Among 10 sheets that contain sulfur, I searched for one with a density of states near the Fermi level within 0.010 states/eV per atom of 0.138 states/eV per atom, calculating the candidates one at a time with rev-vdW-DF2 in VASP. Earlier calculations give the mean nearest-neighbour distance of all candidates, as listed below.

```
candidate,form,mean nearest-neighbour distance (Å)
Ga2FeS4,2 layers,2.288
HfCrTe2S2,single layer,2.534
TiCrS4,2 layers,2.355
MoSn2S6,2 layers,2.467
VSnSe2S2,2 layers,2.450
Hf2TeSeS2,2 layers,2.616
TiTaSnS6,single layer,2.415
ZrHfTaS6,2 layers,2.502
TiSnSe2S2,single layer,2.511
Hf2TeSe2S,2 layers,2.636
```

For sheets that contain sulfur, earlier results indicate that a larger mean nearest-neighbour distance mostly goes with a smaller value of density of states near the Fermi level, and I chose the candidates with this in mind. For the first candidate, ZrHfTaS6, the density of states near the Fermi level is 0.327 states/eV per atom. That is too high, so I turned next to a crystal with a larger mean nearest-neighbour distance: Hf2TeSe2S, whose mean nearest-neighbour distance is 2.636 Å. It gives 0.126 states/eV per atom. A straight line through the last two results puts the target at a mean nearest-neighbour distance of about 2.628 Å. Of the remaining candidates, Hf2TeSeS2 comes closest (2.616 Å), and it gives 0.141 states/eV per atom. This crystal meets the target of 0.138 states/eV per atom, and I ended the search here.